Calculations with rSCAN in VASP 6.6.1 are used to find which of 10 crystals that contain phosphorus has a band gap of 1.283 eV, within 0.050 eV. They are made for one candidate at a time. The crystal structures had been relaxed beforehand with another method, PBEsol.

The mean atomic mass is already known for all candidates. It is listed in the following table.

```
candidate    structure  mean atomic mass (u)
AlB2Sb2P         I-4m2                  53.8
CaZn2P2          P-3m1                  46.6
NbP           P6_3/mmc                  61.9
SrFe2P4O14         P-1                  26.1
AlIn2Sb2P         P3m1                  88.5
Al2Ga2PN3           Pm                  33.3
Ga2Sb2P3Cl3       Pmm2                  58.2
Al3P2N            P3m1                  26.2
ScP           P6_3/mmc                  38.0
NaLi5P2           P3m1                  15.0
```

In earlier results for crystals that contain phosphorus, the crystals whose mean atomic mass is higher mostly have a band gap that is smaller. This trend guides the choice.

First we calculate CaZn2P2, which gives 1.097 eV.

Too low. Following the rule of thumb, we choose ScP, whose mean atomic mass of 38.0 u is lower, and find 0.000 eV.

Against expectation, ScP ends up further from the target. The mean atomic mass is a guide, not a law, and the search continues. Since the value is too low, the next candidate is NaLi5P2, with a lower mean atomic mass of 15.0 u. Its result is 1.264 eV.

The result meets the target of 1.283 eV within the tolerance, and this crystal is the one sought.